Finding a target Young's modulus among crystals of two elements

We search 14 crystals of two elements for a Young's modulus of 499.7 GPa, within 20.0 GPa. Each candidate is calculated in turn with PBEsol in VASP 6.6.1. The mean nearest-neighbour distance of each candidate is known from earlier calculations. The values are listed below.

| candidate | structure | mean nearest-neighbour distance (Å) |
|---|---|---|
| TaNb6 | I4/mmm | 2.8295 |
| PdIr3 | Cu3Au type | 2.7163 |
| HfNi | Cmcm | 2.6040 |
| CoCu3 | Pmm2 | 2.4475 |
| CsH | CsCl type | 3.2307 |
| Li5Mg3 | Cmmm | 2.9351 |
| Be3Ni | Cu3Au type | 2.2751 |
| FeSe2 | Pa-3 | 2.3585 |
| SiSn | wurtzite | 2.5914 |
| ZrV3 | Fm-3m | 2.6903 |
| TiAl3 | Cu3Au type | 2.7924 |
| SnC7 | P-43m | 1.7044 |
| RhRu | P-3m1 | 2.6114 |
| NbRh3 | Cu3Au type | 2.7181 |

Among crystals of two elements, earlier results link a larger mean nearest-neighbour distance to a lower Young's modulus in most cases. This guides the search.

Li5Mg3 is calculated first. It gives 27.6 GPa. The result is too low. We turn to a smaller mean nearest-neighbour distance and choose SnC7 (1.7044 Å). It yields 497.7 GPa. This meets the target of 499.7 GPa, so the search ends here.